Find, with PET-MAD-S 1.6 in UPET 0.3.1, the strain along [001] under uniaxial stress that gives SiGeO4 (P2_1) a volume per atom of 14.632 Å³ within 0.020 Å³. Runs can be made at -0.8, 0, +0.8 and +1.6 % only.

The run at 0 % comes out at 14.514 Å³. Value too low. Since stretching a crystal usually gives it more volume, next: +1.6 %, giving 14.737 Å³. The last two runs, joined by a straight line, point to about +0.85 %. At +0.8 %, the closest available, the result is 14.629 Å³. This matches 14.632 Å³ within the tolerance. The search ends after three runs.